Calculations with PBE+D3(BJ) in VASP are used to find the biaxial strain in the (001) plane at which the density of Ta2Mo2Se3S5 (Pm) comes to 6.994 g/cm³, allowing a deviation of 0.010 g/cm³. Only the settings -1, -0.5, 0, +0.5 and +1 % are accessible to calculation.

A first calculation at 0 % yields 6.932 g/cm³. The value obtained so far is too low. Since stretching a crystal usually lowers its density, the next run is made at −1 %, which gives 7.056 g/cm³. A straight line through the last two runs reaches the target at about −0.50 %. The nearest available setting is −0.5 %, which gives 6.995 g/cm³. At −0.5 % the result, 6.995 g/cm³, is within the required tolerance. The search is complete after three runs.